We require the biaxial strain in the (0001) plane that brings the electronic permittivity of ScGaN2 (R-3m) to 8.916 (tolerance 0.007). Runs were made with the unnamed plane-wave code at the PBEsol level. Calculations can only be run at the following settings: -1, -0.5, 0, +0.5 and +1 %.

We began at 0 %, which gives 8.978. This is too high, and a single run does not show which way to go, so a second run was made at +0.5 %. It gives 9.025. The last two runs, joined by a straight line, point to about -0.66 %. The run at -0.5 %, the nearest available, gives 8.938. That was in the right direction but short of the target. Going further, to -1 %, gives 8.904. No setting meets the tolerance. The target of 8.916 lies between the results for -1 % and -0.5 %, which are neighbouring settings, but neither is close enough. The nearer is -1 %, at 8.904. A straight line between the two results reaches the target at about -0.82 %.